Among 11 crystals of space group F-43m, we seek one with a maximum zone-centre phonon frequency without LO shift of 344.44 cm⁻¹ within 10.00 cm⁻¹. The maximum zone-centre phonon frequency without LO shift is calculated for one candidate at a time with PBE in GPAW.

The mean nearest-neighbour distance of each candidate, known from earlier calculations, is listed below.

<table>
<tr><th>candidate</th><th>mean nearest-neighbour distance (Å)</th></tr>
<tr><td>NbMnAlCo</td><td>2.576</td></tr>
<tr><td>Zr5SiN8</td><td>2.022</td></tr>
<tr><td>LiMgAuPd</td><td>2.771</td></tr>
<tr><td>ZnRhIrGe</td><td>2.634</td></tr>
<tr><td>TaMnAlCo</td><td>2.576</td></tr>
<tr><td>CsRbVF6</td><td>2.169</td></tr>
<tr><td>LaMgAlAu</td><td>3.115</td></tr>
<tr><td>LiMgHgPd</td><td>2.825</td></tr>
<tr><td>Al5CuS8</td><td>2.324</td></tr>
<tr><td>Li2AlPd</td><td>2.649</td></tr>
<tr><td>K2InTl</td><td>3.534</td></tr>
</table>

Within crystals of space group F-43m, a larger mean nearest-neighbour distance has mostly been found together with a lower maximum zone-centre phonon frequency without LO shift in previous results, and this observation informs which candidate is examined next.

Calculation of the maximum zone-centre phonon frequency without LO shift of Zr5SiN8, the first candidate, gives 775.94 cm⁻¹. This result is too high, so a crystal with a larger mean nearest-neighbour distance is chosen next: LaMgAlAu, with a mean nearest-neighbour distance of 3.115 Å. It gives 215.62 cm⁻¹. A linear estimate from the two most recent results suggests a mean nearest-neighbour distance of approximately 2.864 Å. The nearest remaining candidate is LiMgHgPd, with 2.825 Å, which yields 331.12 cm⁻¹. Drawing a straight line through the last two points, the target corresponds to a mean nearest-neighbour distance near 2.792 Å. Of those left, LiMgAuPd is closest at 2.771 Å, and its result is 348.25 cm⁻¹. Accordingly, this is the crystal in question, and the search ends here.